## Biaxial strain in the (0001) plane as a means of setting the volume per atom of BaTiO3 (R3m)

The aim here is to find the biaxial strain in the (0001) plane for which BaTiO3 (R3m) has a volume per atom of 12.469 Å³, within 0.020 Å³, using PET-OMAD-S+D3(BJ) calculations in UPET 0.3.1. Runs are limited to 0, +0.5, +1 and +1.5 %, and no intermediate settings are available.

We begin at +1.5 %, which gives 12.724 Å³. Physically, stretching a crystal usually gives it more volume. As the value so far is too high, the next run was made with +0.5 %, which yields 12.512 Å³.

The change was in the right direction but too small, so we move further to 0 % and obtain 12.409 Å³. No setting meets the tolerance. The target of 12.469 Å³ lies between the results for the neighbouring settings 0 % and +0.5 %, but neither is close enough. The closer of the two is +0.5 %, with 12.512 Å³, and a straight line between the two results reaches the target at about +0.29 %.